Among 10 copper-doped crystals that contain oxygen, we look for one with a substitution energy of 1.4 eV, within 0.2 eV. The substitution energy is calculated for one candidate at a time with PET-OMat-S in UPET 0.3.1.

Here is the change in volume per atom for each candidate, as found in earlier calculations.

\begin{tabular}{lrrr}
\hline
candidate & crystal structure & defect & change in volume (\%) \\
\hline
Mg2Zn3O5 & R-3m & Cu-doped, cell of 40 atoms & -0.09 \\
GeO2 & Pbcn & Cu-doped, cell of 24 atoms & 0.78 \\
SrTiO3 & I4/mcm & Cu-doped, cell of 40 atoms & -0.20 \\
Na2ZnGeO4 & C2/m & Cu-doped, cell of 32 atoms & -0.29 \\
Mg2SiGeO6 & R3 & Cu-doped, cell of 40 atoms & 0.46 \\
Mg3Zn5O8 & Pm & Cu-doped, cell of 32 atoms & -0.12 \\
Mg4CdO5 & I4/m & Cu-doped, cell of 40 atoms & -2.02 \\
Zn2SiO4 & I-42d & Cu-doped, cell of 28 atoms & -0.08 \\
Mg3B2O6 & Pnnm & Cu-doped, cell of 44 atoms & 0.12 \\
Mg2TiGeO6 & R3 & Cu-doped, cell of 40 atoms & 0.05 \\
\hline
\end{tabular}

Earlier results for copper-doped crystals that contain oxygen show that those with a larger change in volume per atom mostly have a higher substitution energy as well. This trend guides the choice among the candidates.

The first candidate is Cu-doped SrTiO3, whose substitution energy comes out at 9.3 eV.

The last result lies above the target, which calls for a smaller change in volume per atom. The candidate Cu-doped Mg4CdO5, at -2.02 %, yields 0.8 eV.

This is too low, so the next candidate should have a larger change in volume per atom: Cu-doped Na2ZnGeO4, with -0.29 %. It gives 1.9 eV.

That is where the search ends without a match. Judging by the results so far and the rule that guided the search, the crystal we are after should have a change in volume per atom between -2.02 % and -0.29 %, yet none of the candidates not yet tried falls in that range. The closest result, 1.9 eV, came from Cu-doped Na2ZnGeO4.